Runs with PBE in SIESTA are used to pin down the biaxial strain in the (110) plane at which the volume per atom of AlGa2Sb2N (I-4m2) equals 23.144 Å³, to within 0.040 Å³. Only -2, -1, 0, +1 and +2 % are on offer as run settings.

Starting at 0 %, the result is 23.332 Å³.
-1 % was chosen next because stretching a crystal usually gives it more volume and the last value was too high. It comes out at 23.129 Å³.
This meets the target of 23.144 Å³ to within the tolerance, and the search ends.